The task is to find, among 10 crystals of two elements, a crystal with a minimum direct gap of 0.789 eV give or take 0.100 eV. We work through the candidates one by one, using PBE in GPAW.

Earlier calculations give us a starting point: the formation energy of each candidate, shown in the table below.

```
candidate         formation energy (eV/atom)
GeO2 (P3_121)                         −1.567
InI (P6_3/mmc)                        −0.534
Si5Sn (Cmc2_1)                         0.183
HgSb4 (P2_1/c)                         0.057
AlH3 (R-3c)                           −0.001
Ga2Te3 (Cc)                           −0.323
GeO2 (C222_1)                         −1.538
Ta2O5 (I4/mmm)                        −2.694
Cs2Se (P6_3/mmc)                      −1.012
Si3Sn (P-4m2)                          0.122
```

We can use what earlier results tell us about crystals of two elements. In these, the ones with a higher formation energy mostly have a smaller minimum direct gap, and this steers the search.

First up is Si5Sn. Its minimum direct gap is 0.367 eV.

Too low. The next candidate should have a lower formation energy, so we pick Ga2Te3, with −0.323 eV/atom, and get 0.745 eV.

So this crystal is the one we were searching for, and we can stop here.